**Finding the biaxial strain in the (0001) plane that gives TiVO3 (R-3) a chosen mean nearest-neighbour distance**

Using PBE in VASP, we look for the biaxial strain in the (0001) plane that brings the mean nearest-neighbour distance of TiVO3 (R-3) to 1.977 Å, with a tolerance of 0.001 Å. The available settings are limited to -2, -1, 0 and +2 %.

The first calculation is done at 0 %. It comes out at 1.988 Å. Our current value is too high, and stretching a crystal usually moves its atoms apart. The search therefore moves to -1 %, which gives 1.982 Å. A straight line through the last two runs reaches the target at about -1.8 %. The nearest setting available is -2 %, which gives 1.977 Å. The result is close enough to the target, so we are done after three runs.